Out of 12 crystals that contain platinum, I looked for one with a maximum atomic spin moment of 3.072 μB, within 0.060 μB. Each candidate was calculated in turn using PBE in FLEUR. The geometries come from an earlier relaxation with PBEsol.

For each of the candidates, the density of states near the Fermi level is known from previous calculations. These values are given below.

```
candidate           DOS within 0.2 eV of the Fermi level (states/eV per atom)
MnFeNi5Pt (Pmm2)                                                        0.757
FePd2Pt (F-43m)                                                         0.769
Fe2Ni2Pd3Pt (Amm2)                                                      0.786
MnCoNi5Pt (Pmmm)                                                        1.280
Co3PdPt3 (R3)                                                           1.009
Fe2Ni5Pt (Cmmm)                                                         0.763
CoCuPt (P3m1)                                                           0.916
FeNi2Pt (Pmmm)                                                          1.034
Mn2FeCu4Pt (Pmm2)                                                       0.568
Fe2Ni3Pt3 (P4mm)                                                        0.852
Ni2PdPt (C2/m)                                                          1.436
MnFeNi5Pt (P4/mmm)                                                      0.747
```

The choice of candidates was guided by earlier results for crystals that contain platinum, in which a higher density of states near the Fermi level is mostly accompanied by a smaller maximum atomic spin moment.

1. The calculation for Co3PdPt3, the first candidate, gives 1.908 μB.
2. The value is below the target, so the next candidate has a lower density of states near the Fermi level. This is Mn2FeCu4Pt (0.568 states/eV per atom), which gives 3.570 μB.
3. The last two results give a linear estimate of about 0.700 states/eV per atom for the density of states near the Fermi level. Among those left, MnFeNi5Pt (P4/mmm) comes nearest at 0.747 states/eV per atom, and its result is 3.235 μB.
4. Based on a straight line through the last two results, the density of states near the Fermi level needed is about 0.834 states/eV per atom. The closest remaining candidate is Fe2Ni3Pt3 (0.852 states/eV per atom), giving 3.037 μB.

As this falls within the tolerance, this crystal is the one sought, and no further crystals were examined.